At which share of N replaced by P does the volume per atom of GaN (zinc blende) come to 18.53 Å³, within 0.50 Å³? This is found out here by a series of calculations with PET-OMat-S, carried out in UPET. It should be kept in mind that runs are possible at 0, 25, 50, 75 and 100 % and at no other settings.

The search is started at 0 %, where 11.76 Å³ is obtained.

The search was started at an extreme setting, and the result came out too low. Only one direction is left open. With 50 %, the next run yields 15.97 Å³.

From the last two runs, a straight line gives about 80 % for the target. The closest available setting, 75 %, is chosen, and 18.31 Å³ is found.

The result is close enough to the target, 18.53 Å³, and no further runs are needed. In total, three runs were made.